Which of 13 crystals of three elements has a band gap of 0.92 eV, within 0.06 eV? We calculate the band gap for one candidate at a time, with SCAN in VASP 6.6.1. Before these calculations we relax all structures with PBE. The mean atomic mass of every candidate is already known. The table lists it.

```
candidate,structure,mean atomic mass (u)
GaInN2,R3m,53
NaInO2,P4mm,42
La2ZnAu,P4/mmm,135
MgZn2O3,P3m1,34
Zr3Hf5Si8,C2,87
Sc5Al2N7,R-3m,27
KSbO2,R-3m,48
AlBP2,R3m,25
BeSnAs2,R3m,69
MgMnTe2,P-3m1,84
MgZn2O3,Cm,34
ZrHf3N4,R-3m,85
K2AuSb,Cmcm,99
```

Earlier data on crystals of three elements show a trend. Those with a higher mean atomic mass mostly have a smaller band gap. We let this trend guide the search. Candidate one is GaInN2. The calculation gives 0.32 eV. Too low. AlBP2 has a lower mean atomic mass, 25 u. Its result is 0.92 eV. So this crystal is the one we want. The search ends.